Using PBEsol in GPAW 26.7.0, we look through 10 crystals that contain indium one by one for a minimum optical phonon frequency of 110.31 cm⁻¹, within 3.00 cm⁻¹. We already have the bulk moduli of all the candidates from earlier work:

```
candidate	structure	bulk modulus (GPa)
In4SbAs2P	I-42m	56
LiGaInPt	F-43m	107
AlInO3	R3m	198
GaIn3Sb2As2	Cm	52
YScIn2N4	P2/m	185
AlIn2P2N	P3m1	87
NaInTe2	R-3m	32
GaInAs2	P3m1	62
In3As2P	C222_1	60
In3SbP2	P3m1	57
```

Among crystals that contain indium, a higher bulk modulus has mostly gone with a higher minimum optical phonon frequency in earlier results. We use this to choose the next candidate. We start with In3SbP2, which gives 32.98 cm⁻¹. The value falls short of the target, which points to a higher bulk modulus. The next candidate is YScIn2N4, with 185 GPa, giving 108.37 cm⁻¹. That makes this the crystal we were after, and the search is complete.